Calculations with HSE06@PBE in GPAW are used to find at which thickness of a film with (11-20) faces the minimum direct gap of NaBiS2 (R-3m) equals 2.7 eV, within 0.1 eV. All structures used here had previously been relaxed with r2SCAN. Calculations are available only at 4.1, 8.1, 12.2 and 16.3 Å.

The calculation at 16.3 Å, the first in the series, gives 2.3 eV. The search began at the end of the range of settings, where the result came out too low. This leaves settings on one side only. With 8.1 Å the calculation gives 2.7 eV. Since the value is now within the tolerance, no further runs are needed. The search took two runs in all.